## Finding a given minimum direct gap within crystals of space group P6_3mc

The aim is to find, among 10 crystals of space group P6_3mc, one with a minimum direct gap of 0.985 eV, within 0.100 eV. Candidates are calculated one by one with r2SCAN in GPAW 26.7.0. All calculations use structures previously relaxed with PBE.

For guidance, the mean atomic mass of each candidate is given here.

```
candidate  mean atomic mass (u)
ZnPbTe2                     132
ZnS                          49
Zn2SeS                       60
NaFeN                        31
MgS                          28
ZnCdTe2                     108
SiC                          20
ZrSiO4                       31
SnC                          65
SiGe3                        61
```

Among crystals of space group P6_3mc, earlier results link a higher mean atomic mass to a smaller minimum direct gap in most cases. The search uses this. First calculated is Zn2SeS: 1.924 eV. Above the target. Next is SnC, whose mean atomic mass is higher at 65 u, giving 0.959 eV. The search ends here. This crystal meets the target of 0.985 eV.